The task was to find which of 9 crystals of space group R-3m had a Debye temperature of 473 K, within 20 K. The Debye temperature was calculated with PET-MAD-S 1.6 in UPET 0.3.1 for one candidate at a time. The table below lists the volume per atom of each candidate, taken from earlier calculations.

```
candidate   volume per atom (Å³)
Li4BrN                    13.742
Y2Sc2Al3N7                10.905
Cd2AsI                    26.925
NaAgCl2                   21.889
Ta2AlC                    14.318
Hf2Mo2CN3                 11.179
Zn2TeSe                   21.058
Y5Al2N7                   12.846
TiTaSi2                   16.474
```

Since earlier results for crystals of space group R-3m mostly paired a larger volume per atom with a lower Debye temperature, this was used to decide which candidate to try.

I started with Zn2TeSe, which gave 272 K. The value was too low. The next candidate therefore had a smaller volume per atom: Ta2AlC, with 14.318 Å³, which gave 404 K. Because the result was too low, the search turned to a smaller volume per atom. Y5Al2N7, with a volume per atom of 12.846 Å³, gave 593 K. A linear estimate based on the last two results gave a volume per atom of about 13.781 Å³. The closest remaining candidate, Li4BrN at 13.742 Å³, gave 474 K. This matched the target of 473 K, and the search was stopped.